### Finding the pressure at which NaTaN2 (R-3m) reaches a chosen volume per atom

We wish to determine the pressure that brings the volume per atom of NaTaN2 (R-3m) to 11.37 Å³, to within 0.03 Å³. The calculations are made in VASP with SCAN. The calculations can be carried out only at the following settings: 0, 2.5, 5, 7.5 and 10 GPa.

The first run, at 2.5 GPa, gives 11.56 Å³. The current value is too high. From physics we expect the following: pressure lowers the volume per atom. Following this, we continue with 5 GPa and obtain 11.39 Å³. This is within the tolerance of the target, so the search ends here after two runs.